### Searching among crystals that contain nickel for a chosen longitudinal speed of sound

We look for a crystal with a longitudinal speed of sound of 6.469 km/s, within 0.070 km/s, among 13 crystals that contain nickel, calculating one candidate after another with MACE-MPA-0 in MACE. For every candidate, the mean atomic mass is known in advance:

| candidate | structure | mean atomic mass (u) |
|---|---|---|
| FeNi2Rh | P3m1 | 69.0 |
| Al3CoNiCu | P3m1 | 43.7 |
| La2GaInNi8 | P-6m2 | 77.7 |
| Ni3PtRu3Ge4 | P3m1 | 87.7 |
| Co3Ni | I4/mmm | 58.9 |
| ZrInNi2 | P6_3/mmc | 80.9 |
| Ni2Ir7 | P-31m | 162.5 |
| NiRu2 | P-62m | 86.9 |
| Ni4WMo3 | P-6m2 | 88.3 |
| NiPd3 | C2/c | 94.5 |
| NiMo | P4/mmm | 77.3 |
| YCo3Ni2 | Cmmm | 63.8 |
| Co2NiPdSi8 | C2/m | 42.3 |

Looking at earlier results for crystals that contain nickel, a higher mean atomic mass generally comes with a lower longitudinal speed of sound. This trend, limited to crystals that contain nickel, shapes the search.

The search opens with La2GaInNi8, and the result is 4.721 km/s. That is too low, so the next candidate should have a lower mean atomic mass: Co2NiPdSi8, with 42.3 u. It gives 6.625 km/s. A straight line through the last two points suggests a mean atomic mass near 45.2 u. Of those left, Al3CoNiCu (43.7 u) comes closest, and yields 6.473 km/s. With that result, the search has found its crystal, after three runs.